The target is a lattice parameter a of 5.7971 Å for LiZnAs (half-Heusler), with a tolerance of 0.0100 Å. We vary the share of As replaced by P and compute each setting with PBE in the unnamed code. Runs are possible only at 0, 25, 50, 75 and 100 %, and the search therefore stays within this set.

At 100 %, the first calculation yields 5.7473 Å. The value from the first run is too low. That run used an extreme setting, so the search moves to the one side left open and tries 75 %. The result is 5.8015 Å. The result meets the target of 5.7971 Å within the tolerance, so the search stops here.